Adjusting the pressure to obtain a chosen lattice parameter c for Mn3Fe5 (Cmm2)

Using UPET with PET-OMat-S, runs at several settings were made to find the pressure at which the lattice parameter c of Mn3Fe5 (Cmm2) is 15.722 Å, within 0.020 Å. Only the settings 0, 3, 6, 9 and 12 GPa were available for the runs.

A first run was made at 3 GPa and gave 15.922 Å. It is known that pressure usually shortens the lattice parameters. As the current value was too high, this pointed towards 6 GPa, and that run returned 15.826 Å.

From a linear estimate based on the last two runs, the target should be reached at about 9.3 GPa. Running at the nearest available setting, 9 GPa, gives 15.730 Å. This meets the target of 15.722 Å within the tolerance, which brought the search to an end.